This entry seeks, among 13 crystals that contain nitrogen, one with a bulk modulus of 90.18 GPa, within 9.00 GPa. The bulk modulus is calculated for one candidate at a time with PBEsol in the unnamed plane-wave code.

Earlier calculations give the volume per atom of each candidate, as listed below.

| candidate | volume per atom (Å³) |
|---|---|
| Sc4InN5 (R-3m) | 11.425 |
| Sc2AlN3 (P2_1/m) | 10.235 |
| Ge3Sn3N8 (R-3m) | 11.584 |
| Mn2FeC6N6 (P-31m) | 12.900 |
| LaN (rock salt) | 18.109 |
| ScZrN2 (R-3m) | 11.455 |
| AlIn3As3N (P3m1) | 23.368 |
| HfGe2N4 (Cc) | 11.693 |
| Ga6P5N (P31m) | 18.345 |
| TiNbCN (P4mm) | 10.231 |
| Ti2NbVN4 (Cmmm) | 9.392 |
| Y6Al2N (Fm-3m) | 23.749 |
| Ge2SnN4 (Pm) | 13.601 |

Within crystals that contain nitrogen, earlier results link a larger volume per atom to a lower bulk modulus in most cases, which guides the choice of candidates. A first calculation, for Sc4InN5, yields 206.87 GPa. With the result too high, LaN is chosen for its larger volume per atom of 18.109 Å³. It returns 128.71 GPa. Since the result exceeds the target, Ga6P5N follows, its volume per atom being larger at 18.345 Å³. The result is 95.20 GPa. With this result, the crystal sought has been found, and the search stops after three runs.